Target volume per atom for AlPO4 (P3_121): a search over the biaxial strain in the (11-20) plane

The aim here is to find the biaxial strain in the (11-20) plane that gives AlPO4 (P3_121) a volume per atom of 12.900 Å³ within 0.020 Å³. All calculations were done with r2SCAN in GPAW. Only -2.4, -1.6, -0.8 and 0 % can be used as settings.

A first run at −0.8 % results in 12.767 Å³. The value so far is too low. Since stretching a crystal usually gives it more volume, I moved to 0 %, which gave 12.911 Å³.

That is close enough to the target of 12.900 Å³, and no further runs were needed. An interpolation between the runs places exactly 12.900 Å³ at about −0.061 %.